**The Poisson's ratio of BaSe (rock salt) and the biaxial strain in the (001) plane needed to reach a given value**

Our aim is to find the biaxial strain in the (001) plane at which BaSe (rock salt) has a Poisson's ratio of 0.2560, within 0.0010. To this end we carry out a series of PBEsol calculations in Quantum ESPRESSO. The only settings at which we can run the calculation are -1.5, -0.75, 0, +0.75 and +1.5 %.

Starting at +1.5 %, we obtain 0.2438. A value that is too low at an end of the range tells us which way to go, since settings exist on one side only. The next step is 0 %, and this run gives 0.2589. Since the target falls between the values found at 0 % and +1.5 %, the next run is at +0.75 %, in between, and it yields 0.2515. The neighbouring settings 0 % and +0.75 % give results on either side of the target of 0.2560, yet neither falls within the tolerance. The closer of the two is 0 %, with 0.2589, and a straight line between the two results would reach the target at about +0.29 %.